Using SCAN in VASP 6.6.1, we calculate the effective hole mass of 13 crystals that contain yttrium one at a time until one reaches 1.84 mₑ, within 0.06 mₑ. The structures come from an earlier relaxation with PBEsol. The table lists the band gap of every candidate, taken from earlier calculations.

```
candidate            structure  band gap (eV)
Y2TaNbO8                   P-1            4.0
La3Y3TaNbO14                P1            3.6
YGaN2                     R-3m            2.0
YNbO4                     P2/c            3.8
YAlO3         cubic perovskite            3.4
YSc2GaN4                  Pmmm            0.9
YSc3Ga3N7                  R3m            0.9
YScTaNbO8                   P2            4.1
Y2GaBN4                   P3m1            1.0
Y2ScGaN4                   R3m            1.0
YAlGaBiO6                   R3            3.2
LaYTe3                    P3m1            1.0
LaYSe3                    P3m1            2.0
```

The choice follows a trend seen in earlier results for crystals that contain yttrium. Those with a larger band gap mostly have a larger effective hole mass. Our first choice, Y2ScGaN4, yields 0.64 mₑ. That is too low, so we turn to a crystal with a larger band gap: YAlGaBiO6, with 3.2 eV. It gives 1.61 mₑ. Linear estimate: a band gap of about 3.7 eV. Among the remaining crystals, YNbO4 (3.8 eV) comes nearest, and its result is 1.72 mₑ. Since the value lies below the target, we move to a larger band gap and take Y2TaNbO8, at 4.0 eV. It yields 1.80 mₑ. With this crystal the search is complete after four runs, since it is the one we are looking for.